Calculations with PBE in GPAW are used to determine the share of Si replaced by Ti at which SiO2 (P3_121) attains a lattice parameter a of 5.3738 Å, to within 0.0400 Å. Only the settings 0, 33.3, 66.7 and 100 % are open to calculation, which means that the value in question has to be located within this fixed set.

The first run, at 100 %, gives 5.7556 Å. The search began at an end of the available settings, where the result proved too high. With every remaining option on the opposite side, the natural next step was 66.7 %, and it produced 5.5740 Å.

Taking the last two results as lying on a straight line gives an estimate of about 30 % for the target. The closest setting available is 33.3 %, where the calculation gives 5.3728 Å. This lies within the tolerance, and the search ends here.